A crystal with the target minimum direct gap among crystals of three elements

I want to find which of 11 crystals of three elements has a minimum direct gap of 0.665 eV, within 0.050 eV. I calculate the minimum direct gap one candidate at a time with rVV10 in the unnamed code.

For reference, here is the mean nearest-neighbour distance of every candidate from earlier calculations.

```
candidate        mean nearest-neighbour distance (Å)
WMoTe4 (P-6m2)                                 2.767
Sc4Te5Se (Cm)                                  2.824
GeSnO2 (Cm)                                    2.020
WMo3S8 (P-6m2)                                 2.437
PaBr3O (C2/m)                                  2.554
Sc2TeSe2 (R3m)                                 2.765
HgPbS2 (P3m1)                                  2.665
MoTeS (Cm)                                     2.536
GeSnO2 (Cmc2_1)                                1.998
ZnSnO2 (P2_1/m)                                2.051
Mo4Te7Se (P3m1)                                2.735
```

I rely on a trend seen in earlier results for crystals of three elements: those with a larger mean nearest-neighbour distance mostly have a smaller minimum direct gap. I start with GeSnO2 (Cm), which gives 1.778 eV. Too high, so I move to a larger mean nearest-neighbour distance and pick Mo4Te7Se (2.735 Å). The result is 0.548 eV. Drawing a straight line through the two most recent results, the target corresponds to a mean nearest-neighbour distance of roughly 2.667 Å. Of the candidates left, HgPbS2 (2.665 Å) is nearest, and its result is 0.742 eV. After three runs, I have not found a suitable crystal. The results and the search rule place the wanted mean nearest-neighbour distance between 2.665 Å and 2.735 Å, and no remaining candidate lies there. HgPbS2 came closest, with 0.742 eV.